**Strain along [11-20] under uniaxial stress needed for a chosen uniaxial stress in MgSnO3 (R32)**

The aim here is to find the strain along [11-20] under uniaxial stress at which MgSnO3 (R32) has a uniaxial stress of 4.660 GPa, to within 0.500 GPa. The runs were done with PET-OMat-S in UPET. Calculations are available only at the following settings: -2.4, -1.2, +1.2 and +2.4 %.

A first calculation at −2.4 % yields −4.543 GPa. The value so far is too low. Since more stretching needs more tensile stress, the next setting to try is −1.2 %, which gives −2.290 GPa. A straight line through the last two runs reaches the target at about +2.5 %. The nearest available setting is +2.4 %, which gives 4.694 GPa. That meets the target within the tolerance, which ends the search after three runs.